The question here is which biaxial strain in the (11-20) plane sets the mean nearest-neighbour distance of GaAlSb2 (P3m1) to 2.6280 Å, within 0.0030 Å, and we answer it with PBE calculations in VASP 6.6.1. Only the settings -4.5, -3, -1.5 and 0 % are open to calculation.

Our first run uses 0 % and returns 2.6910 Å. The current result is too high. It is known that stretching a crystal usually moves its atoms apart. The search accordingly steps to −1.5 %, where the value becomes 2.6665 Å. Drawing a straight line through the last two results, we expect the target at about −3.9 %. The nearest setting, −4.5 %, yields 2.6273 Å. The result meets the target within the tolerance, and the search stops after three runs.